Searching over the share of Co replaced by Ru for a target mean nearest-neighbour distance in LuCo3B2 (P6/mmm)

Using GPAW with PBEsol, we search for the share of Co replaced by Ru at which the mean nearest-neighbour distance of LuCo3B2 (P6/mmm) equals 2.304 Å within 0.006 Å. Calculations are possible at 0, 16.7, 50, 83.3 and 100 %, but not at any setting in between.

The first run, at 16.7 %, gives 2.190 Å. This lies below the target, and one point alone does not tell us which way to move. At 50 % we obtain 2.228 Å.

Not far enough yet, so the next run goes further, to 100 %. The result is 2.303 Å. As this falls within the tolerance, we stop the search, having made three runs in total.